Goal: the share of Cd replaced by Zn that brings the mean nearest-neighbour distance of CdTe (zinc blende) to 2.702 Å, within 0.009 Å. Each run is a calculation with PBEsol in the unnamed code. The calculations can be set up at 0, 25, 50, 75 and 100 %, and at no other settings.

Starting at 50 %, the calculation gives 2.684 Å. Too low so far. Since a single run gives no direction, a second one follows at 100 %, with 2.627 Å. From the last two runs, a linear estimate gives 34 %. The closest setting available is 25 %, and it gives 2.707 Å. With this result inside the tolerance, the search is complete after three runs.